At which biaxial strain in the (100) plane does the maximum atomic spin moment of MnCo4Ni3 (P-4m2) reach 2.72 μB, within 0.01 μB? Calculations with PBEsol in the unnamed code are used to find out. Runs can be done only at -1.6, -0.8, 0, +0.8 and +1.6 %, and at no other settings.

The search opens with a run at 0 %. The result is 2.68 μB. The value is too low so far. One run is not enough to tell which direction helps, so we try +0.8 % next, which gives 2.72 μB. That falls within tolerance, which finishes the search in two runs.